For TiSn2Se2S4 (P-3m1), the biaxial strain in the (0001) plane is varied until the in-plane stress is 1.86 GPa within 0.20 GPa. Each run is a PET-MAD-S 1.6+D3(BJ) calculation in UPET. Runs are possible only at -1.6, -0.8, +0.8 and +1.6 %.

Starting at -1.6 %: -2.62 GPa. More stretching needs more tensile stress. With the current value too low, that points to +0.8 %, which gives 1.19 GPa. The last step went the right way but not far enough, so the next run is at +1.6 %, further on. It gives 2.32 GPa. Neither +0.8 % nor +1.6 % is within the tolerance, although 1.86 GPa falls between their results and no available setting lies between them. Best: +1.6 %, 2.32 GPa. Interpolating linearly gives about +1.27 %.

The runs, in the sequence they were carried out:

```
strain (%)  in-plane stress (GPa)
-1.6                        -2.62
0.8                          1.19
1.6                          2.32
```